Among 11 crystals that contain oxygen, the search looks for one with a mean nearest-neighbour distance of 2.02 Å, within 0.01 Å. Each candidate is calculated separately with MACE-MPA-0 in MACE 0.3.16.

The table below gives the known mean atomic mass for every candidate.

```
candidate          structure  mean atomic mass (u)
Lu4NbAlO10                Cc                    61
Zr3GeO8                P-4m2                    40
KLaTi2O6               Fm-3m                    37
CaRuO3      cubic perovskite                    38
BaCaHf2O6             P4/mmm                    63
Ba2ZrTiO6              Fm-3m                    51
ZrHfTi2O8               P422                    41
SnPbO2                   R3m                    89
LiBiO2                  R-3m                    62
YScSi2O7                C2/m                    27
Zn5CdO6                   R3                    45
```

Among crystals that contain oxygen, a higher mean atomic mass mostly goes with a larger mean nearest-neighbour distance, according to earlier results. This guides the choice of candidates.

For BaCaHf2O6, the first candidate, the result is 2.25 Å.

To lower the result, the search moves to a lower mean atomic mass, choosing ZrHfTi2O8 (41 u). Its result is 1.94 Å.

A straight line through the last two results puts the target at a mean atomic mass of about 47 u. Of the remaining candidates, Zn5CdO6 comes nearest, at 45 u, and gives 2.02 Å.

The value meets the target 2.02 Å within the tolerance, so this crystal is the result of the search.